**Searching crystals with the zinc-blende structure for a target lattice parameter a**

Among 9 crystals with the zinc-blende structure, we look for a lattice parameter a of 5.6376 Å, within 0.0200 Å. One candidate at a time, HSE06 calculations in VASP give the lattice parameter a. Below, each candidate comes with its known mean atomic mass.

| candidate | mean atomic mass (u) |
|---|---|
| CdSe | 95.7 |
| CdS | 72.2 |
| BeTe | 68.3 |
| CdTe | 120.0 |
| InAs | 94.9 |
| WC | 97.9 |
| ZnSe | 72.2 |
| HgS | 116.3 |
| HgSe | 139.8 |

The choice of candidates follows earlier results for crystals with the zinc-blende structure, in which those with a higher mean atomic mass mostly show a larger lattice parameter a.

The first candidate is InAs, and its lattice parameter a comes out as 6.1065 Å.

This is too high, so we move to a crystal with a lower mean atomic mass: CdS, with 72.2 u. It gives 5.8944 Å.

The result is too high. Next comes BeTe, whose mean atomic mass is lower at 68.3 u, and it yields 5.6398 Å.

The search therefore ends with this crystal as the one we are looking for.